### Search for a specified band gap in crystals of space group I4/mmm that contain oxygen

Which of 14 crystals of space group I4/mmm that contain oxygen has a band gap of 5.216 eV, within 0.080 eV? We answer this by calculating the band gap of one candidate after another with HSE06@PBE in GPAW. The calculations start from structures previously relaxed with PBEsol. For each candidate, the mean atomic mass is available in advance, as listed below.

| candidate | mean atomic mass (u) |
|---|---|
| Sr4As2O | 73.8 |
| WMoO6 | 47.0 |
| HfSn2O6 | 56.9 |
| CaO2 | 24.0 |
| Sr3SeO2 | 62.3 |
| Mg5Zn3O8 | 27.9 |
| Ba4ZrHfPb2O12 | 71.3 |
| K2Na2Cl2O | 30.2 |
| KAgO | 54.3 |
| CsAuO | 115.3 |
| Ba3SeO2 | 87.2 |
| YBiSbBrO4 | 70.4 |
| Li2Nb2PbO7 | 43.2 |
| Y2SeO2 | 57.8 |

Earlier results for crystals of space group I4/mmm that contain oxygen show that those with a higher mean atomic mass mostly have a smaller band gap. This guides the choice of candidates.

For K2Na2Cl2O, the first candidate, the band gap comes out as 2.707 eV.

The value is too low. We therefore turn to CaO2, whose mean atomic mass is lower at 24.0 u, and obtain 5.205 eV.

It is the crystal that was looked for, and the search ends here.